### Locating a wanted longitudinal speed of sound among crystals of space group R3m that contain carbon

We look for the crystal among 14 crystals of space group R3m that contain carbon whose longitudinal speed of sound is 5.524 km/s, within 0.100 km/s, and calculate the longitudinal speed of sound of one candidate at a time with PET-MAD-S 1.6 in UPET.

For every candidate, the mean atomic mass is available beforehand and appears in the table below.

| candidate | mean atomic mass (u) |
|---|---|
| VInC2 | 47.4 |
| TaMoC2 | 75.2 |
| TiMoSiC | 46.0 |
| Ge4Sn7C3 | 82.7 |
| TiWMoC2 | 70.3 |
| HfMoSiC | 78.6 |
| ZrMoSiC | 56.8 |
| TaSi4Ge4C | 59.6 |
| Ge4Pb7C3 | 126.9 |
| MgSnCS | 46.8 |
| VWCN | 65.2 |
| In2CS | 68.4 |
| TiMoCN | 42.5 |
| TiTa3C3 | 89.5 |

Earlier results for crystals of space group R3m that contain carbon show that those with a higher mean atomic mass mostly have a lower longitudinal speed of sound, and this guides the choice of the next candidate. The search starts with ZrMoSiC, whose longitudinal speed of sound comes out at 6.918 km/s. The value lies above the target, and Ge4Sn7C3, with a higher mean atomic mass of 82.7 u, comes next. The calculation yields 4.322 km/s. From the last two results, a linear estimate places the target at a mean atomic mass of about 70.7 u. We choose TiWMoC2, whose mean atomic mass of 70.3 u is nearest, and obtain 6.176 km/s. The last two results, joined by a straight line, reach the target at a mean atomic mass of about 74.7 u. Next comes TaMoC2, the closest left at 75.2 u, which gives 5.463 km/s. The search therefore ends with this crystal, after four runs.